Using PBEsol in VASP 6.6.1, we look for the biaxial strain in the (0001) plane at which the mean nearest-neighbour distance of B3Sb2P (P3m1) comes to 2.1053 Å, with a tolerance of 0.0020 Å. We can only run the calculations at -1, 0, +1 and +2 %.

At 0 %, our first run yields 2.1012 Å. The current value is too low, and stretching a crystal usually moves its atoms apart. The next setting is therefore +2 %. It returns 2.1233 Å. The target lies between the results at 0 % and +2 %, so we run next at +1 %, between the two. This gives 2.1122 Å. The search ends here without a setting that works. Between 0 % and +1 % the result crosses 2.1053 Å, but both values fall outside the tolerance. Of the two, 0 % comes closest with 2.1012 Å. A straight line between them hits the target at roughly +0.4 %.